To find a crystal among 15 crystals of four elements with a mean nearest-neighbour distance of 2.196 Å, within 0.030 Å, the candidates were calculated one by one with SevenNet-l3i5, using SevenNet. Each candidate's mean atomic mass was available in advance and is shown in the table below.

<table>
<tr><th>candidate</th><th>structure</th><th>mean atomic mass (u)</th></tr>
<tr><td>CrRuCN</td><td>P6_3mc</td><td>44.77</td></tr>
<tr><td>YTi2Al3O9</td><td>Cmmm</td><td>27.31</td></tr>
<tr><td>AlIn3As2P2</td><td>R3m</td><td>72.90</td></tr>
<tr><td>Ba2CaHf3O9</td><td>Amm2</td><td>66.28</td></tr>
<tr><td>MgZnAgSi</td><td>F-43m</td><td>56.41</td></tr>
<tr><td>Mg3ZnSe2S2</td><td>P4/mmm</td><td>45.04</td></tr>
<tr><td>BaCaZr2O6</td><td>P4/mmm</td><td>45.59</td></tr>
<tr><td>SrCaZr2O6</td><td>Imm2</td><td>40.61</td></tr>
<tr><td>Al2SiGeO7</td><td>Cm</td><td>24.24</td></tr>
<tr><td>NiPd2Pt2Ge</td><td>Pmmm</td><td>122.39</td></tr>
<tr><td>CaPbSb4O12</td><td>P-31m</td><td>51.46</td></tr>
<tr><td>Sr2LaTaO6</td><td>R-3</td><td>59.11</td></tr>
<tr><td>MgZnHgSe3</td><td>P3m1</td><td>87.86</td></tr>
<tr><td>CsRbSnCl6</td><td>F-43m</td><td>61.09</td></tr>
<tr><td>Ce2FeIrSi2</td><td>P-4m2</td><td>97.41</td></tr>
</table>

Among crystals of four elements, earlier results had shown that a higher mean atomic mass was mostly accompanied by a larger mean nearest-neighbour distance. I used this to choose the next candidate. For the first candidate, BaCaZr2O6, the calculation gave a mean nearest-neighbour distance of 2.264 Å. This was too high, so a crystal with a lower mean atomic mass was tried next: SrCaZr2O6, with a mean atomic mass of 40.61 u. It gave 2.177 Å. This crystal therefore matched the target of 2.196 Å, and the search was complete after two runs.